The aim was to find the biaxial strain in the (001) plane for which the in-plane stress of HfVO4 (P-42_1m) equals 3.8 GPa within 0.8 GPa. All runs used PBEsol in VASP 6.6.1. Calculations are available only at the following settings: -2, -1, +1 and +2 %.

An initial calculation at -1 % yields -4.1 GPa.

Because more stretching needs more tensile stress, a value that is too low indicates on which side the target lies. The next run was therefore made at +1 % and yielded 3.8 GPa. The result is within the tolerance, so no further runs were required.